### Selection of a crystal by elastic constant C11 from crystals that contain silver

Among 11 crystals that contain silver, a crystal with an elastic constant C11 of 29.4 GPa, within 3.0 GPa, was sought. Candidates were calculated one after another with SevenNet-l3i5 in SevenNet. Before the search, the volume per atom of each candidate was known from earlier calculations. The values were these.

```
candidate  structure  volume per atom (Å³)
CdAg2Ge      Heusler                  19.5
RbAgI2         P-3m1                  40.0
LiAg2AsO4      I-42m                  13.9
AgReO4        I4_1/a                  15.1
RbAgBr2        P-3m1                  32.8
AlCuAg2        I-4m2                  15.7
Fe2Ag3Pd3       P4mm                  15.5
KAgBr2         P-3m1                  30.7
NaAgO         P4/mmm                  16.0
AgBiTeO       P4/nmm                  21.8
RbAgCl2        P-3m1                  28.9
```

The choice of candidates followed earlier results for crystals that contain silver, in which a larger volume per atom mostly came with a lower elastic constant C11. The first candidate was AlCuAg2, with an elastic constant C11 of 106.3 GPa. A result that high called for a larger volume per atom. The next candidate, KAgBr2, with a volume per atom of 30.7 Å³, gave 30.2 GPa. This was the crystal that had been looked for, and the search ended.